Reaching a set lattice parameter a in ZrIr2MoSi2 (Pmc2_1) by changing the pressure

For ZrIr2MoSi2 (Pmc2_1), which pressure brings the lattice parameter a to 3.8009 Å, within 0.0020 Å? We calculate it with PBEsol, using Quantum ESPRESSO. The settings we can actually compute are 0, 2, 4 and 8 GPa, and no others.

We start at 0 GPa and get 3.8424 Å. The value so far is too high. Since pressure usually shortens the lattice parameters, the next setting to try is 2 GPa, and it gives 3.8313 Å.

A linear estimate through the last two runs points to about 7.5 GPa. We run the nearest setting, 8 GPa, and obtain 3.8011 Å. The result matches 3.8009 Å within the tolerance, which ends the search after three runs.